At which biaxial strain in the (0001) plane the density of HgCdSe2 (P3m1) comes to 6.935 g/cm³, within 0.009 g/cm³, is settled here by calculations with Stillinger-Weber in LAMMPS 22 Jul 2025. Only the settings -1, -0.5, 0, +0.5 and +1 % were available for the runs.

Starting at −0.5 %, the calculation gives 7.049 g/cm³. It is known that stretching a crystal usually lowers its density. With the present value too high, the next run therefore uses 0 %, which yields 7.004 g/cm³. A straight line through the last two runs reaches the target at about +0.77 %. The nearest available setting is +1 %, and it gives 6.917 g/cm³. With the target bracketed by the runs at 0 % and +1 %, the setting +0.5 % in between is chosen next. The result is 6.961 g/cm³. The search ends without a match. Between +0.5 % and +1 %, which are neighbours among the available settings, the result passes the target of 6.935 g/cm³, yet both values stay outside the tolerance. Of the two, +1 % comes closest, at 6.917 g/cm³, and linear interpolation places the target near +0.80 %.